Locating the biaxial strain in the (001) plane at which WO3 (ReO3 type) attains a prescribed volume per atom

We ask what biaxial strain in the (001) plane brings the volume per atom of WO3 (ReO3 type) to 14.45 Å³, allowing a deviation of 0.03 Å³. The answer is sought through calculations with PBEsol in VASP. It should be kept in mind that the available settings are restricted to 0, +0.8, +1.6 and +2.4 %, and no calculation can be performed between or beyond them.

Starting at 0 %, one obtains 13.81 Å³. It is known that stretching a crystal usually gives it more volume. With the current value too low, this fixes the side on which the search must continue, and the run with +0.8 % returned 14.01 Å³. Taking the last two results as lying on a straight line gives an estimate of about +2.56 % for the target. The closest setting available is +2.4 %, where the calculation gives 14.43 Å³. The value is within the tolerance, so the search stops at this point.